Finding the biaxial strain in the (001) plane that gives Ge (diamond) a chosen in-plane stress

Here the biaxial strain in the (001) plane serves as the setting to be tuned. The goal is an in-plane stress of 1.45 GPa for Ge (diamond), within 0.20 GPa, as calculated with PBE in CP2K. The search is restricted to -1.5, -0.75, +0.75 and +1.5 %, since runs are possible at these settings alone.

A first calculation is made at +0.75 %. It yields 0.81 GPa. The last result was too low. The correction follows from the fact that more stretching needs more tensile stress. The next run was made at +1.5 %. This gave 1.58 GPa. This value is within the tolerance. The search ends after two runs.